The question is which biaxial strain in the (0001) plane brings the Fermi velocity of PdSb (NiAs type) to 7.461 ×10⁵ m/s, within 0.040 ×10⁵ m/s. It is answered with PBEsol in Elk 10.4.9. Values are available at 0, +1, +2 and +3 %. Other settings have no entries.

The first run, at 0 %, gives 8.203 ×10⁵ m/s. The first result, from an end setting, was too high. Settings on one side are all that is left. We try +2 % next. The result is 7.488 ×10⁵ m/s. This is close enough to 7.461 ×10⁵ m/s. The search is complete.